## Finding a crystal with a target maximum atomic spin moment among crystals that contain boron

Which of 8 crystals that contain boron has a maximum atomic spin moment of 0.52 μB, within 0.06 μB? The maximum atomic spin moment is computed one candidate at a time with WC in SIESTA. The structures were relaxed with PBEsol beforehand.

The density of states near the Fermi level of every candidate is already known from previous calculations:

```
candidate	structure	DOS within 0.2 eV of the Fermi level (states/eV per atom)
Fe2CoNiB2	Cm	0.9
MnMoB8	P2/m	0.1
MnFeB8	P2/m	0.2
Fe2MoB4	Immm	0.5
FeCo2NiB2	Fmm2	1.0
MnCrB8	P2/m	0.2
Fe2CoPtB2	Cm	0.8
MnWB8	P2/m	0.1
```

Among crystals that contain boron, those with a higher density of states near the Fermi level have mostly had a larger maximum atomic spin moment in earlier results. That guides which candidate to try.

The first candidate is FeCo2NiB2, with a maximum atomic spin moment of 2.05 μB. Since the value is too high, the next candidate is MnFeB8, whose density of states near the Fermi level is lower (0.2 states/eV per atom). Result: 0.56 μB. This crystal fits, so the search stops.